Which of 12 crystals of space group Pmn2_1 has a shear modulus of 34.2 GPa, within 4.0 GPa? The shear modulus is calculated for one candidate at a time with PET-MAD-S 1.6 in UPET. Earlier calculations provide the mean nearest-neighbour distance for every candidate. These values are collected below.

| candidate | mean nearest-neighbour distance (Å) |
|---|---|
| Mg2GaAgSe2S2 | 2.3910 |
| GaAlN2 | 1.9007 |
| Pd2SiSn | 2.5388 |
| ZnHgS2 | 2.3871 |
| GaAlAs2 | 2.4552 |
| TaWCN | 2.1934 |
| GaAlP2 | 2.3647 |
| TiNbO4 | 1.9702 |
| HfIrSi2 | 2.5488 |
| CsPbIBr2 | 3.1828 |
| ZrPtSi2 | 2.5699 |
| Zr2AlSb | 2.8119 |

Among crystals of space group Pmn2_1, a larger mean nearest-neighbour distance has mostly gone together with a lower shear modulus in earlier results, and the choice of candidates is guided by this.

The first candidate is Mg2GaAgSe2S2, with a shear modulus of 18.4 GPa.

The result lies below the target. Moving to a smaller mean nearest-neighbour distance, we calculate GaAlP2 (mean nearest-neighbour distance 2.3647 Å) and find 48.7 GPa.

This is too high, so a crystal with a larger mean nearest-neighbour distance comes next: ZnHgS2, whose mean nearest-neighbour distance is 2.3871 Å. It gives 21.2 GPa.

For the wanted crystal, the guiding rule and the computed results point to a mean nearest-neighbour distance in the range from 2.3647 Å to 2.3871 Å. None of the candidates not yet tried lies within that range, and so the search stops after the three runs. The nearest value we obtained was 21.2 GPa, for ZnHgS2.